I wanted to find, among 13 crystals of space group P4/mmm that contain oxygen, one with a maximum zone-centre phonon frequency without LO shift of 883 cm⁻¹ give or take 20 cm⁻¹. Each candidate was calculated in turn with SevenNet-l3i5 in SevenNet.

The table below lists the bulk modulus of every candidate, as known from earlier calculations.

```
candidate   bulk modulus (GPa)
SnPbSeO2                    81
KGdRu2O6                   177
K2TaSbO6                   161
NaSr2AuO4                   72
Ba3TaRu2O9                 147
SrHf2SnO6                  164
ReW3O12                    225
Sr2Ni2O5                    93
Sr3Fe2CoO6                  94
Ba3ZrHf2O9                 155
SrCaCu2O4                  114
SrZrAl2O6                  188
CaHf2SnO6                  166
```

I chose the next candidate using a trend from earlier results: for crystals of space group P4/mmm that contain oxygen, a higher bulk modulus mostly means a higher maximum zone-centre phonon frequency without LO shift.

I began with CaHf2SnO6. Its maximum zone-centre phonon frequency without LO shift comes out at 764 cm⁻¹. The value is too low, so SrZrAl2O6 is tried next for its higher bulk modulus of 188 GPa. It gives 873 cm⁻¹. So this is the crystal I was looking for.